Selecting a crystal with a target minimum direct gap from crystals that contain thallium

The aim is to identify, among 8 crystals that contain thallium, one with a minimum direct gap of 0.54 eV within 0.10 eV, and to this end the candidates are calculated one at a time with TPSS in VASP. Before these calculations were carried out, the crystal structures had been relaxed with a different method, PBE. The table below lists the candidates together with their mean atomic mass, which is already known.

```
candidate         mean atomic mass (u)
InTlBi2F8 (Cm)                      74
ZnTl2Cl4 (P2_1)                     88
TlBiTe2 (R-3m)                     167
LuTlTe2 (R-3m)                     159
ZnTl2Br4 (P2_1)                    113
TlSbTe2 (R-3m)                     145
Tl5ICl4 (P4/mmm)                   129
ZnTl2I4 (P2_1)                     140
```

Earlier results for crystals that contain thallium show that those with a higher mean atomic mass mostly have a smaller minimum direct gap, and this trend guides the choice of candidates.

The first candidate is LuTlTe2, and its minimum direct gap is calculated to be 1.64 eV.

The result is too high, so a candidate with a higher mean atomic mass is needed, and TlBiTe2, at 167 u, gives 0.50 eV.

With this result, the crystal in question is identified as the one that was sought, after two runs in total.